Take MgZnTe2 (P3m1). Which thickness of a film with (11-20) faces gives it a minimum direct gap of 2.20 eV, to within 0.02 eV? We'll find out by running PW91 in GPAW. Before these runs, the structures had already been relaxed, using PBE. Runs are possible at 6.7, 8.9, 11.2 and 13.4 Å. That's the full list.

We start at 13.4 Å. That gives 1.90 eV. The first run used the extreme setting. Its value came out too low. That leaves one direction. We try 8.9 Å and get 2.19 eV. That is within the tolerance. We stop here.